Li2BrCl (P3m1): band gap against thickness of a film with (11-20) faces

Li2BrCl (P3m1): vary thickness of a film with (11-20) faces until the band gap is 5.55 eV (tolerance 0.02 eV). Calculated with PBE using CP2K 2026.2. Crystal structures were relaxed with PBEsol before these calculations. Runs are available only at 4, 8, 12 and 16 Å.

Initial setting 8 Å, result 5.33 eV.

Below target, direction unknown from one point. Second run at 4 Å gives 5.54 eV.

This is within the tolerance around the target of 5.55 eV, so the search ends here after two runs.